**Finding the biaxial strain in the (100) plane at which TiGa3 (I4/mmm) reaches a target volume per atom**

Sought: the biaxial strain in the (100) plane that brings the volume per atom of TiGa3 (I4/mmm) to 16.21 Å³, within 0.02 Å³. Each run uses PET-OMat-S in UPET 0.3.1. Only the settings -0.8, 0, +0.8 and +1.6 % are available for calculation, and no values in between can be run.

The search begins at 0 %, with a result of 15.90 Å³.

It is known that stretching a crystal usually gives it more volume. Because the current value is too low, the next run used +1.6 % and obtained 16.22 Å³.

Since the result is within the tolerance, the search ends.

Between the runs, interpolation puts exactly 16.21 Å³ at about +1.550 %.